Using MACE-MPA-0 in MACE, we calculate the transverse speed of sound of 14 crystals of space group P1 one by one until one reaches 4.127 km/s within 0.080 km/s.

Earlier calculations give the following volume per atom for the candidates:

| candidate | volume per atom (Å³) |
|---|---|
| Zr3Hf3O2 | 17.754 |
| Al3GaIn2N6 | 12.320 |
| HfW3Se8 | 20.350 |
| Cs4Na3LiSi2O8 | 18.550 |
| MgZnCd2O4 | 14.454 |
| Zn12Te10SeS | 28.395 |
| CoCu2Ag2Rh3 | 14.303 |
| Zn2CdSe2S | 24.501 |
| SiGe3N4O2 | 13.707 |
| Al5Ga3C2O8 | 13.108 |
| BPS3O | 17.549 |
| K4ZnCd3O6 | 18.398 |
| Cs2NaLiSiO4 | 18.162 |
| AlIn5WO12 | 12.331 |

Earlier results show that for crystals of space group P1 the volume per atom and the transverse speed of sound mostly move in opposite directions: a larger volume per atom, a lower transverse speed of sound. The choice follows this rule.

We start with CoCu2Ag2Rh3. Its transverse speed of sound comes out as 2.236 km/s.

The value falls short, so we choose a smaller volume per atom. Al3GaIn2N6, with 12.320 Å³, gives 4.163 km/s.

This is the crystal that was looked for, and the search ends.